We sought, among 12 crystals that contain gallium, one with a band gap of 0.37 eV, within 0.03 eV. The band gap was calculated for one candidate at a time, using LDA in FLEUR. Structural relaxation had been carried out beforehand with r2SCAN+D3(BJ). The table below lists the known mean atomic mass of each candidate.

| candidate | structure | mean atomic mass (u) |
|---|---|---|
| GaInS2 | P6_3mc | 62 |
| GaTe | R3m | 99 |
| GaInS2 | P-3m1 | 62 |
| GaS | R3m | 51 |
| Ga2GeTe4 | R-3m | 103 |
| GaInSeS | P6_3mc | 74 |
| GaSe | P6_3/mmc | 74 |
| GaInS2 | R3m | 62 |
| Ga2TeSe | P-3m1 | 87 |
| GaBAsN | P-6m2 | 42 |
| GaInSe2 | R3m | 86 |
| Ga2TeSe | P6_3mc | 87 |

For crystals that contain gallium, earlier results indicate that the band gap is mostly smaller where the mean atomic mass is higher. This served as a guide in the search.

Starting with GaInS2 (P-3m1), we obtain a band gap of 0.85 eV. Being too high, the value calls for a higher mean atomic mass. For Ga2TeSe (P-3m1), with 87 u, the result is 0.36 eV. With this result within the tolerance, the crystal meets the target of 0.37 eV, and no further candidates were examined.